For MoS2 (P6_3/mmc), the number of layers is adjusted until the ionisation energy comes to 6.0 eV, within 0.1 eV. The ionisation energy is calculated with optB86b-vdW in VASP. The structures used here come from an earlier relaxation with PBE+D3(BJ). Runs are available only at 1, 2, 3 and 5 layers.

Run one is at 3 layers and gives 5.5 eV.

The value falls short of the target. With only one run the direction is unclear. At 5 layers, the second run gives 5.4 eV.

The value moved away from the target. So the next run is at 2 layers, in the other direction. It gives 5.6 eV.

The last step went the right way but not far enough. The next run is at 1 layer. It gives 6.1 eV.

The target of 6.0 eV is reached within the tolerance. The search ends here after four runs.

The following table gives every run from the text above. The rows follow the order of the runs.

| layers | ionisation energy (eV) |
|---|---|
| 3 | 5.5 |
| 5 | 5.4 |
| 2 | 5.6 |
| 1 | 6.1 |